# On the biaxial strain in the (0001) plane required for a specified volume per atom in Ti3Bi (P6_3/mmc)

Calculations with PET-OMAD-S in UPET are used to find the biaxial strain in the (0001) plane at which the volume per atom of Ti3Bi (P6_3/mmc) matches 18.14 Å³, with a tolerance of 0.04 Å³. Runs were possible at -2, -1, 0, +1 and +2 % only, and the discussion below is confined to these settings.

At −2 %, the initial calculation yields a value of 17.64 Å³. At −1 %, the calculation gives 17.82 Å³. This setting was selected because the preceding value was too low and because stretching a crystal usually gives it more volume. From the last two runs, a linear estimate gives about +0.8 %. Of the available settings, +1 % lies closest, and it yields 18.23 Å³. With the target bracketed by the runs at −1 % and +1 %, the next setting, 0 %, is taken from between them. It yields 18.02 Å³. A linear interpolation between the results for 0 % and +1 % suggests that the target of 18.14 Å³ would be reached at approximately +0.6 %. These two settings are neighbours, however, and neither yields a result within the tolerance, so the search ends without a match. The closer of them is +1 %, with 18.23 Å³.